## Crystals that contain germanium: selection by maximum atomic spin moment

The search covers 9 crystals that contain germanium and seeks a maximum atomic spin moment of 1.11 μB, within 0.10 μB. Each step is one LDA calculation in CP2K. The crystal structures were relaxed beforehand with PBEsol.

The density of states near the Fermi level of each candidate is known from earlier calculations and listed below.

| candidate | structure | DOS within 0.2 eV of the Fermi level (states/eV per atom) |
|---|---|---|
| MnGe | P2_13 | 0.485 |
| Mn2ZnNi4Ge | C2/m | 0.477 |
| ZrFe2Ge2 | I4/mmm | 1.057 |
| CaCoNiGe2 | I-4m2 | 0.636 |
| Ti3Co3SiGe2 | P-62m | 0.866 |
| MnFeGe2 | P2_1 | 0.698 |
| GaFe6Ge2 | P-62m | 0.824 |
| Fe6Ge2B | P-62m | 0.479 |
| MnNi2Ge | Heusler | 0.636 |

In earlier results for crystals that contain germanium, densities of states near the Fermi level and maximum atomic spin moments mostly move in opposite directions. A higher density of states near the Fermi level thus suggests a smaller maximum atomic spin moment.

Starting with Mn2ZnNi4Ge, the calculation gives 3.44 μB. To lower the result, the next crystal has a higher density of states near the Fermi level: GaFe6Ge2, 0.824 states/eV per atom, giving 2.30 μB. The value exceeds the target, so the choice moves to a higher density of states near the Fermi level. ZrFe2Ge2 (1.057 states/eV per atom) gives 1.17 μB. This is the crystal sought, and the search stops here after three runs.